Finding the pressure that gives WPI (P-6m2) a wanted mean nearest-neighbour distance

For WPI (P-6m2), we search for the pressure that yields a mean nearest-neighbour distance of 2.605 Å, allowing a deviation of 0.001 Å. Each trial is a calculation with PBE+D3(BJ) in GPAW. The calculations, however, can only be carried out at 0, 2, 4 and 8 GPa, and at no other settings.

The first run, at 0 GPa, gives 2.621 Å. The result up to this point is too high. It is known that pressure usually brings the atoms closer together, so the setting has to be shifted accordingly, and with 2 GPa the calculation gives 2.613 Å. The linear estimate based on the two most recent runs is about 4.0 GPa. Since 4 GPa is the nearest setting available, we calculate there and find 2.605 Å. With this result inside the tolerance, the search stops, having taken three runs in total.

The runs described above are gathered in the table that follows, arranged in the order in which they were performed.

```
pressure (GPa),mean nearest-neighbour distance (Å)
0,2.621
2,2.613
4,2.605
```